# Finding the pressure that gives Sc2ZrPbO6 (R32) a chosen band gap

Here the task is to find the pressure that brings the band gap of Sc2ZrPbO6 (R32) to 2.086 eV, with a tolerance of 0.020 eV. The runs are done with PBE in SIESTA 5.4.2. The geometries used here come from an earlier relaxation with PBEsol, which is a different method. My calculations are limited to the following settings: 0, 4, 8, 12 and 16 GPa.

The first run, at 0 GPa, gives 2.348 eV. My first run used a setting at one end of the range, and the value came out too high. That leaves settings on one side only, so I try 8 GPa next, which gives 2.199 eV. That moved in the right direction, though not far enough. The next run is at 12 GPa, further on, and gives 2.124 eV. The value moved towards the target without reaching it, so I go further, to 16 GPa. It gives 2.046 eV. The search stops here without success. The results for 12 GPa and 16 GPa enclose 2.086 eV, but both fall outside the tolerance. Of the two, 12 GPa comes closest with 2.124 eV. A linear estimate between them gives about 13.9 GPa.